This search looks for the strain along [010] under uniaxial stress that gives SO2 (Aea2) a uniaxial stress of -0.186 GPa. The tolerance is 0.020 GPa. Each run uses HSE06+D3 in VASP 6.6.1. The search is limited to -2, -1, +1 and +2 %. Runs cannot be made at any other setting.

First run: at +1 %, the value is 0.169 GPa. The value so far is too high. It is known that more stretching needs more tensile stress. The next setting is therefore -2 %. It gives -0.193 GPa. That is close enough to -0.186 GPa. No further runs are needed.